**Reaching a chosen minimum direct gap in BaSn2PbO6 (Amm2) by adjusting the biaxial strain in the (001) plane**

Using GPAW at the PBEsol level, we search for the biaxial strain in the (001) plane that brings the minimum direct gap of BaSn2PbO6 (Amm2) to 1.543 eV within 0.010 eV. We considered exclusively the values -1, -0.5, 0, +0.5 and +1 %.

At +1 %, the initial calculation yields 1.616 eV. Here the first setting, taken from one end of the range, gave too high a result. Consequently, the search moves to +0.5 %, which gives 1.584 eV. From a straight line through the two latest results, the target lies near -0.14 %. We use 0 %, the closest setting, and obtain 1.544 eV. Agreement with the target of 1.543 eV is within the tolerance, which concludes the search after three runs.